Goal: find the pressure at which the mean nearest-neighbour distance of Hf2TiVN4 (P4mm) reaches 2.064 Å, within 0.001 Å. Calculated with r2SCAN in VASP. The available settings are 0, 2, 4 and 8 GPa. Nothing in between can be run.

At 0 GPa the value is 2.078 Å. The result is too high. From physics, pressure usually brings the atoms closer together. So the search goes to 2 GPa. It gives 2.074 Å. A line through the last two points hits the target near 7.0 GPa. Closest option is 8 GPa. Got 2.064 Å. The result is within the tolerance. The search is finished after three runs.